**Dependence of the maximum gap near the Fermi level of Mg4ZnO5 (C2/m) on the share of O replaced by F and search for a target value**

The share of O replaced by F at which the maximum gap near the Fermi level of Mg4ZnO5 (C2/m) reaches 2.78 eV, within 0.09 eV, is determined from calculations with PBE+D3 in SIESTA. The crystal structures were relaxed beforehand with PBEsol. Runs are possible at 0, 6.67, 10 and 20 % only, and no other settings were considered.

A first run at 6.67 % gives 3.06 eV.
This value is too high. Since a single run does not show in which direction the setting must be changed, a second calculation is performed at 0 %, which gives 3.58 eV.
Assuming a linear dependence between the last two points, the target would be reached at about 10.3 %. At 10 %, the nearest setting available, 2.76 eV is obtained.
This is within the tolerance of the target, 2.78 eV, and the search was ended after three runs.